# Which of the crystals of space group P3m1 has the wanted mean nearest-neighbour distance

The task is to pick from 16 crystals of space group P3m1 the one whose mean nearest-neighbour distance is 2.6199 Å, to within 0.0300 Å. Each candidate in turn is calculated with rVV10, using VASP.

As a guide, here is the known mean atomic mass of every candidate.

```
candidate,mean atomic mass (u)
TaNbC,95.3
ReMo3Te4S4,92.7
ZnS,48.7
GeBiSb3Te7,128.3
Zr4Te7Se,111.4
NbReTeSe3,107.3
TaNbSi,100.6
GeBiSb3S7,72.6
InGe2SbTe5,113.3
Re2TeS3,99.4
GeBiSb3Se7,100.0
GaIn3Se3S,85.4
TaSi4Ge2C3,47.5
Hf3WTe4S4,113.2
TaW3Se2S6,90.2
Pb3I5Br,148.4
```

Earlier results on crystals of space group P3m1 show mean atomic mass and mean nearest-neighbour distance rising together in most cases. So a higher mean atomic mass points to a larger mean nearest-neighbour distance.

First comes Pb3I5Br, with a result of 3.2416 Å. The value is too high. Next comes Re2TeS3, whose mean atomic mass is lower, at 99.4 u. It gives 2.4838 Å. Assuming a straight line through the last two results, the target lies at a mean atomic mass of about 108.2 u. We pick NbReTeSe3, whose mean atomic mass of 107.3 u is closest, and get 2.6344 Å. The target was 2.6199 Å, and this crystal meets it. We stop after three runs.